Problem: for In4AsP3 (Cm), which biaxial strain in the (010) plane brings the in-plane stress to 0.50 GPa within 0.10 GPa? Each trial is a GFN1-xTB calculation in tblite. The search is restricted to -1, -0.5, +0.5 and +1 %, since no other settings can be run.

We begin at −0.5 % and obtain −0.51 GPa. So far the result is too low, and more stretching needs more tensile stress. This points to +1 %, which gives 1.01 GPa.

Drawing a straight line through the last two points puts the target near +0.50 %. We run the nearest setting, +0.5 %, and get 0.49 GPa. This lies within the tolerance, so the search ends after three runs.